This search goes through 13 crystals of space group P3m1 that contain phosphorus, one at a time, until one shows an elastic constant C12 of 118.9 GPa within 3.0 GPa. Method: PET-OMat-S in UPET. From earlier calculations, volume per atom for each candidate is as follows.

| candidate | volume per atom (Å³) |
|---|---|
| TaNbMoP3 | 15.51 |
| Ta2WMoP4 | 15.22 |
| In3BSbP3 | 24.55 |
| Ga5SbP6 | 22.36 |
| CrWP2 | 13.55 |
| Al4In2As3P3 | 23.96 |
| CrWPN | 11.36 |
| B3SbAsP | 14.68 |
| In6SbAs4P | 30.21 |
| CdGePN | 18.76 |
| In6SbP5 | 27.97 |
| ScInPN | 19.80 |
| CoNiPI | 20.20 |

For crystals of space group P3m1 that contain phosphorus, earlier calculations found a lower elastic constant C12 mostly where the volume per atom is larger. The next candidate is picked on that basis.

CrWP2 is calculated first and gives 97.2 GPa.

Since the value is too low, CrWPN is tried next for its smaller volume per atom of 11.36 Å³. It gives 118.9 GPa.

Found after two runs: this crystal is within the tolerance of the target value.